# Volume per atom of In2SiGeO7 (Cm) versus strain along [100] under uniaxial stress: search for a target value

Target: a volume per atom of 12.71 Å³ for In2SiGeO7 (Cm), within 0.01 Å³. The strain along [100] under uniaxial stress is varied, and each run is calculated with SevenNet-l3i5+D3(BJ) in SevenNet. Results can be obtained for -1.5, -0.75, 0, +0.75 and +1.5 %, but not for intermediate or other settings.

A first run at 0 % gives 12.67 Å³. As the value is too low and stretching a crystal usually gives it more volume, the next run uses +1.5 %. The result is 12.74 Å³. Fitting a straight line to the last two runs puts the target near +0.86 %. At +0.75 %, the nearest available setting, the result is 12.71 Å³. The result is within tolerance, which ends the search after three runs.